## Finding the biaxial strain in the (11-20) plane that gives Sc2TiBiO6 (R3) the wanted density

Goal: find the biaxial strain in the (11-20) plane that brings the density of Sc2TiBiO6 (R3) to 5.88 g/cm³, give or take 0.01 g/cm³. Method: PBEsol, code: VASP. The setup allows runs at 0, +0.8, +1.6 and +2.4 % and at nothing in between.

Our first setting is 0 %. It gives 5.97 g/cm³.
The value so far is too high. Since stretching a crystal usually lowers its density, the next setting to try is +1.6 %, which gives 5.88 g/cm³.
This is within the tolerance, and the search is complete after two runs.